### Exercise: screening crystals that contain magnesium for a chosen longitudinal speed of sound

In this exercise I search 10 crystals that contain magnesium for a longitudinal speed of sound of 4.254 km/s, within 0.100 km/s, calculating one candidate at a time with PBE in the unnamed code.

Here is the mean nearest-neighbour distance of each candidate, as known from previous calculations.

\begin{tabular}{lr}
\hline
candidate & mean nearest-neighbour distance (Å) \\
\hline
Mg3TeS2 (P3m1) & 2.518 \\
Mg4TeSe3 (R3m) & 2.618 \\
Mg7Zn (P-6m2) & 3.099 \\
Mg2Zn3Te3Se2 (R3m) & 2.628 \\
MgTe (wurtzite) & 2.817 \\
La2MgZn (P4/mmm) & 3.343 \\
SrMgO2 (Pnma) & 2.144 \\
MgGa2O4 (Imma) & 1.934 \\
MgGeO3 (C2/m) & 1.820 \\
K2MgFeF6 (C2/m) & 2.188 \\
\hline
\end{tabular}

I choose the candidates using a trend from earlier results: among crystals that contain magnesium, the longitudinal speed of sound is mostly lower where the mean nearest-neighbour distance is larger.

For Mg2Zn3Te3Se2, the first candidate, I get a longitudinal speed of sound of 3.874 km/s. Since the value is too low, I move to Mg3TeS2, whose mean nearest-neighbour distance is smaller at 2.518 Å. The result is 4.941 km/s. The last two results, joined by a straight line, point to a mean nearest-neighbour distance of about 2.589 Å. I pick Mg4TeSe3, the nearest remaining candidate with 2.618 Å, which gives 4.290 km/s. With this result I have found the crystal I was looking for.